## MoP (WC type): determination of the pressure that yields a specified Fermi velocity

This section determines the pressure required for MoP (WC type) to reach a Fermi velocity of 7.0 ×10⁵ m/s within 0.1 ×10⁵ m/s. All runs were performed in VASP at the PBEsol level. The runs are restricted to the settings 0, 4, 8 and 16 GPa.

The first setting tested was 0 GPa, giving 6.3 ×10⁵ m/s. The first run was made at the extreme end of the available settings, and its result was too low. Only settings on one side therefore remain, and 8 GPa was taken next. It gave 6.7 ×10⁵ m/s. Joining the last two results by a straight line puts the target at roughly 14.0 GPa. At 16 GPa, the nearest available setting, the result was 7.0 ×10⁵ m/s. The target of 7.0 ×10⁵ m/s is thereby met within the tolerance, and the search was stopped.